The question is this. At what biaxial strain in the (0001) plane does the effective electron mass of Si7GeC8 (R3m) reach 0.532 mₑ, within 0.005 mₑ? We answer it with PBE calculations in the unnamed plane-wave code. The available settings are -0.8, 0, +0.8 and +1.6 %. No others can be run.

Run one, at 0 %, returns 0.471 mₑ. The value is below the target. To find out which way to move, we add a run at +0.8 %. This gives 0.452 mₑ. The value moved away from the target. So we go the other way, to -0.8 %. This gives 0.533 mₑ. The target is met, so the search finishes. To hit 0.532 mₑ exactly, one would need about -0.787 %, by interpolation between the runs.